Tuning the volume per atom of SrSe (rock salt) through the pressure

At which pressure does the volume per atom of SrSe (rock salt) reach 29.148 Å³, within 0.200 Å³? We answer this with calculations using PBEsol in VASP 6.6.1. The runs are limited to 0, 2, 4 and 6 GPa.

We begin with 2 GPa. This gives 28.668 Å³. So far the result is too low. Since pressure lowers the volume per atom, we move to 0 GPa. The result is 29.850 Å³. No setting meets the tolerance. The neighbouring settings 0 GPa and 2 GPa bracket the target of 29.148 Å³. The closest result comes from 2 GPa and is 28.668 Å³. A straight line between the two results gives about 1.2 GPa for the target.